For CdSnO3 (R-3), we search for the thickness of a film with (0001) faces that yields a minimum direct gap of 1.77 eV within 0.03 eV, running LDA calculations in VASP 6.6.1. Only the settings 4.9, 9.9, 14.8 and 19.7 Å enter the calculations, so the answer must come from among them.

The first run, at 14.8 Å, gives 1.56 eV.
The first value is too low, but the way up is not yet clear. A run at 4.9 Å gives 2.05 eV.
Since the runs at 4.9 Å and 14.8 Å bracket the target, we try 9.9 Å, which lies between them, and obtain 1.76 eV.
This is within the tolerance of the target value, so the search ends.